**Effective electron mass across crystals of three elements**

There are 13 crystals of three elements to choose from. We want one whose effective electron mass is 0.572 mₑ, to within 0.020 mₑ. The effective electron mass is calculated for each candidate in turn, with GPAW 26.7.0 at the SCAN level. For each candidate, the minimum direct gap is known from earlier calculations. The table lists these values.

```
candidate     structure  minimum direct gap (eV)
NaGaS2            I-42d                      3.2
TiNiGe     half-Heusler                      1.6
NbInPt     half-Heusler                      0.9
Na3ScF6           Fm-3m                      6.6
Na3GaF6           Fm-3m                      6.3
AlGa4As5            I-4                      1.1
ScInN2             P3m1                      1.7
GaBP2              P3m1                      1.3
SiGeO4            F-43m                      4.9
CsNaSe     half-Heusler                      2.3
Cs2PtC2           P-3m1                      1.4
SnSiO4             Cmmm                      3.1
LiZnP      half-Heusler                      2.1
```

For crystals of three elements, earlier results link minimum direct gap and effective electron mass. A larger minimum direct gap usually means a larger effective electron mass. The choice follows that link.

1. The first candidate is ScInN2. Its effective electron mass comes out as 0.213 mₑ.
2. Below target. The next choice is SiGeO4, with a larger minimum direct gap of 4.9 eV. Its result is 0.489 mₑ.
3. Drawing a straight line through the last two results gives a minimum direct gap of about 5.9 eV. We pick Na3GaF6, whose minimum direct gap of 6.3 eV is closest. It gives 0.562 mₑ.

This is the crystal the search was after. It took three runs to find it.